Tuning the minimum direct gap of SiGe5N8 (Pm) by varying the strain along [001] under uniaxial stress

Here it is shown how the strain along [001] under uniaxial stress can be found at which the minimum direct gap of SiGe5N8 (Pm) equals 2.530 eV to within 0.009 eV. Each run is a calculation with vdW-DF-cx in SIESTA. A different method, PBEsol, had been used to relax the crystal structures before these calculations were made. Runs are restricted to a fixed set of settings, namely -0.75, 0, +0.75 and +1.5 %.

A value of 2.547 eV is found in the first run, which is made at 0 %. Since the value is too high and the right direction is not yet known, a second run is made at -0.75 %. This gives 2.584 eV. The result is further from the target than before, which shows that the wrong direction was chosen. A run at +1.5 %, on the other side, gives 2.450 eV. At 0 % and +1.5 %, one result is above the target and the other below it. A run at +0.75 %, between the two, gives 2.502 eV. No available setting gives a result within the tolerance. The target, 2.530 eV, falls between the results of 0 % and +0.75 %, which are adjacent settings. Of these, 0 % comes closest, with 2.547 eV. If a straight line is drawn between the two results, it meets the target at roughly +0.28 %.

A complete list of the runs, in the order in which they were made, is given below.

| strain (%) | minimum direct gap (eV) |
|---|---|
| 0 | 2.547 |
| -0.75 | 2.584 |
| 1.5 | 2.450 |
| 0.75 | 2.502 |